### A worked search through crystals that contain barium for a given transverse speed of sound

Here it is shown how one of 8 crystals that contain barium can be found with a transverse speed of sound within 0.1 km/s of 1.7 km/s. Each calculation is made with PBEsol in the unnamed plane-wave code and covers a single candidate.

Before the search is started, the known values of mean nearest-neighbour distance for the candidates are listed, taken from earlier calculations.

| candidate | mean nearest-neighbour distance (Å) |
|---|---|
| BaSrHfTiO6 (Pmm2) | 2.10 |
| BaZn3Ga (I4mm) | 2.76 |
| Ba2Na3SrP3 (Amm2) | 3.04 |
| BaZrSe3 (Pnma) | 2.76 |
| BaCaTi2O6 (Fm-3m) | 2.12 |
| BaScAlB2O7 (R3) | 1.58 |
| Ba2CuO2F (R-3m) | 2.22 |
| Ba2AgSbO6 (I4/m) | 2.15 |

In earlier results for crystals that contain barium, crystals with a larger mean nearest-neighbour distance mostly showed a lower transverse speed of sound. Candidates are therefore picked with this trend in mind.

To begin with, the transverse speed of sound of Ba2AgSbO6 is calculated. It is 2.4 km/s. The result lies above the target. For this reason Ba2CuO2F is taken next, as its mean nearest-neighbour distance is larger (2.22 Å). A value of 1.6 km/s is obtained. The target, 1.7 km/s, is met within the tolerance, so the search ends with this crystal after two runs.